Here we search 9 sheets that contain zirconium for one with a minimum direct gap of 1.4 eV, accepting a deviation of 0.1 eV. The calculations, made one candidate at a time, use LDA in SIESTA. Earlier calculations have already given the mean nearest-neighbour distance of every candidate. These values are collected in the following table.

\begin{tabular}{lrr}
\hline
candidate & form & mean nearest-neighbour distance (Å) \\
\hline
ZrHfSe4 & single layer & 2.65 \\
Zr3TeSeS4 & single layer & 2.58 \\
Zr2BrN2Cl & 3 layers & 2.34 \\
ZrIN & single layer & 2.39 \\
ZrBrN & single layer & 2.32 \\
ZrSe2 & 4 layers & 2.67 \\
Zr2As2BrCl & single layer & 2.64 \\
ZrNCl & 2 layers & 2.31 \\
ZrS2 & 3 layers & 2.54 \\
\hline
\end{tabular}

Earlier results for sheets that contain zirconium show that those with a larger mean nearest-neighbour distance mostly have a smaller minimum direct gap. We use this trend to guide our choice.

For the first run we choose ZrBrN, and obtain 1.7 eV.

The result lies above the target. We therefore turn to ZrIN, which has a larger mean nearest-neighbour distance of 2.39 Å, and obtain 1.2 eV.

From a straight line through the last two results we estimate a mean nearest-neighbour distance of about 2.36 Å. The best match among the remaining crystals is Zr2BrN2Cl (2.34 Å), for which we find 1.4 eV.

Its value matches the target of 1.4 eV within the tolerance, so this crystal is the one we sought.